The volume per atom of 15 crystals of three elements is computed candidate by candidate at the optB86b-vdW+U level in VASP 6.6.1 until a value of 14.2 Å³ within 0.6 Å³ is obtained.

The table below lists the previously known mean atomic mass of each candidate.

| candidate | structure | mean atomic mass (u) |
|---|---|---|
| MgZnO2 | P-3m1 | 30 |
| Cu6SiO8 | F-43m | 36 |
| ZnGeP2 | I-42d | 50 |
| Cd2SeS | R3m | 84 |
| InCuO2 | P6_3/mmc | 53 |
| Hg2SeS | R3m | 128 |
| GaInO2 | P4mm | 54 |
| SiSn6O8 | F-43m | 58 |
| CuSnO2 | P4mm | 54 |
| Mg2SeS | R3m | 40 |
| AlCuTe2 | I-42d | 86 |
| CdSnO2 | P4mm | 66 |
| GaCuO2 | P4mm | 41 |
| LiGaO2 | P4mm | 27 |
| ZnSnO2 | P4mm | 54 |

Earlier results for crystals of three elements show that a higher mean atomic mass mostly goes with a larger volume per atom, and this trend is used to guide the choice of candidates.

1. The first candidate, AlCuTe2, yields a volume per atom of 27.7 Å³.
2. As the result is too high, LiGaO2 is calculated next, its mean atomic mass of 27 u being lower. It yields 13.1 Å³.
3. From a straight line through the two most recent results, a mean atomic mass of about 31 u is expected to meet the target. MgZnO2 (30 u) comes closest among those left and gives 9.2 Å³.
4. Contrary to expectation, the result for MgZnO2 departs further from the target. The mean atomic mass thus provides only a partial guide, and the search goes on. A higher mean atomic mass is sought next because the value is too low, and InCuO2, with a mean atomic mass of 53 u, gives 13.9 Å³.

InCuO2 gives 13.9 Å³ and thus meets the target, so no further candidates are calculated after four runs.